Calculations with PBEsol in GPAW were used to find the biaxial strain in the (010) plane that brought the in-plane stress of Mn5Ir2Mo (Amm2) to 5.4 GPa, within 1.0 GPa. Settings available for the runs: -1.6, -0.8, +0.8 and +1.6 %. Nothing in between could be run.

Run 1 was made at +1.6 % and gave 9.3 GPa. Result too high. Because more stretching needs more tensile stress, the search moved to +0.8 %, which returned 4.7 GPa. That met the target within the tolerance. The search was closed after two runs.